Screening crystals of four elements by band gap

Among 10 crystals of four elements, one with a band gap of 0.734 eV to within 0.100 eV is sought. Each candidate in turn is calculated with MS2 in GPAW 26.7.0. The crystal structures had been relaxed beforehand with r2SCAN.

For all candidates, the mean atomic mass is known beforehand. It is listed below.

| candidate | structure | mean atomic mass (u) |
|---|---|---|
| CuCSN | R3m | 30.4 |
| NaLaHf2O6 | I-42m | 61.5 |
| VCu3SeS3 | R3m | 52.1 |
| CsRbAg2F6 | I422 | 54.8 |
| K4ZnAsP | R3m | 46.8 |
| LiScAg2Cl6 | Fm-3m | 48.0 |
| LuAlGa2Se6 | R3 | 81.5 |
| Sc2GaInS6 | R3 | 46.7 |
| AlCdAsSe | R3m | 73.3 |
| Al2CuAgTe4 | Ama2 | 92.0 |

The choice of candidates rests on earlier results for crystals of four elements: in these, a higher mean atomic mass usually comes with a smaller band gap. First, K4ZnAsP is calculated. Its band gap comes out as 1.185 eV. Since the value is too high, VCu3SeS3 is chosen next for its higher mean atomic mass of 52.1 u. It yields 1.196 eV. The rule of thumb fails for VCu3SeS3, whose result lies further from the target. Other things besides the mean atomic mass matter, and the search continues. To bring the value down, a crystal with a higher mean atomic mass is needed. NaLaHf2O6, with 61.5 u, gives 4.305 eV. The result for NaLaHf2O6 moved away from the target, against the rule of thumb, so the mean atomic mass is not all that counts. The search goes on. Since the value is too high, Al2CuAgTe4 is chosen next for its higher mean atomic mass of 92.0 u. It yields 0.000 eV. A straight line through the last two results suggests a mean atomic mass near 86.8 u. LuAlGa2Se6, at 81.5 u, is the nearest remaining candidate and yields 0.706 eV. With this result the search is complete after five runs, and this crystal is the one sought.